Question for this entry: at which strain along [11-20] under uniaxial stress does the uniaxial stress of SiO2 (P6_3/mmc) come to 2.3 GPa (within 0.3 GPa)? I answer it with PBEsol runs in GPAW. I can only run the calculations at -2.4, -1.2, +1.2 and +2.4 %.

At +2.4 % the result is 3.4 GPa. Result is too high. From physics, more stretching needs more tensile stress. Next I ran +1.2 %, and it gave 1.7 GPa. I found no setting that works. Between the adjacent settings +1.2 % and +2.4 % the result passes through 2.3 GPa, but neither run is within tolerance. The nearer one is +1.2 % at 1.7 GPa. Drawing a straight line between the two results, I would expect the target at roughly +1.6 %.